In this example we search 9 crystals of three elements for one with a minimum direct gap of 3.951 eV, within 0.200 eV. Each candidate's minimum direct gap is calculated in turn with PBE0 in the unnamed plane-wave code. These calculations start from crystal structures that had been relaxed with another method, namely PBEsol.

Before we start, here is the mean atomic mass of each candidate, which is known in advance.

```
candidate,mean atomic mass (u)
LuScF6 (P2/m),41.7
SiGeO4 (C2),27.5
MgZnO2 (R3m),30.4
Hf2TiO6 (Immm),55.6
AlGa4Sb5 (R3m),91.5
Zn5TeSe4 (I-4m2),77.0
HfSiO4 (C2),45.1
ScTaO4 (Cmmm),48.3
In2SbAs (R3m),106.6
```

Among crystals of three elements, a higher mean atomic mass has mostly gone with a smaller minimum direct gap in earlier results, and this helps us decide what to try next.

We start with ScTaO4, whose minimum direct gap comes out as 4.974 eV. The result is above the target, so the next candidate should have a higher mean atomic mass. We choose Hf2TiO6, with 55.6 u, and get 4.032 eV. This lies within the tolerance, so we have found our crystal after two runs.